I searched for the pressure that gave ZrO2 (P4_2/nmc) a lattice parameter c of 5.2256 Å within 0.0040 Å, calculating each setting with PET-MAD-S 1.6 in UPET. The set of settings open to calculation was 0, 1.5, 3 and 6 GPa, and nothing else.

My first run was at 0 GPa. It gave 5.2359 Å.

With the result too high, I used the fact that pressure usually shortens the lattice parameters to pick the side of the next step. 3 GPa gave 5.1928 Å.

Since the target fell between the values at 0 GPa and 3 GPa, I tried 1.5 GPa, which lies in between. That gave 5.2139 Å.

Neither 0 GPa nor 1.5 GPa gave a result within the tolerance, although these two neighbouring settings straddled 5.2256 Å. Interpolating linearly between them gave about 0.7 GPa. Of the two, 0 GPa came closest with 5.2359 Å.

Below is the full list of runs, in the same order as they were made.

| pressure (GPa) | c (Å) |
|---|---|
| 0 | 5.2359 |
| 3 | 5.1928 |
| 1.5 | 5.2139 |